At which biaxial strain in the (001) plane does the strain normal to the plane of Na3SbSe4 (I-43m) reach −0.974 %, within 0.200 %? PBE calculations in the unnamed code answer this. The entries for this crystal cover -2.4, -1.2, +1.2 and +2.4 % and no other settings.

The first run, at +2.4 %, gives −1.749 %. The value so far is too low. Since a crystal that is stretched in a plane usually gets thinner across it, the next run uses −1.2 %, which gives 1.114 %. By linear estimate from the last two runs, the target lies near +1.4 %. The run at +1.2 %, the closest setting available, gives −0.945 %. The result meets the target of −0.974 % within the tolerance. The search is complete.

The runs described above appear in the following table in order of execution.

| strain (%) | normal strain (%) |
|---|---|
| 2.4 | −1.749 |
| −1.2 | 1.114 |
| 1.2 | −0.945 |